# Finding the pressure that gives Y2ScAlO6 (P-6m2) a chosen mean nearest-neighbour distance

The question here is at which pressure the mean nearest-neighbour distance of Y2ScAlO6 (P-6m2) reaches 2.0031 Å, to within 0.0010 Å. We answer it with PBEsol calculations in GPAW 26.7.0. We can run calculations at 0, 1.5, 3 and 6 GPa and at no other settings.

The first run, at 0 GPa, gives 2.0091 Å. The value so far is too high. Since pressure usually brings the atoms closer together, the next run moves to 1.5 GPa, which gives 2.0036 Å. This meets the target of 2.0031 Å within the tolerance, so no further runs are needed.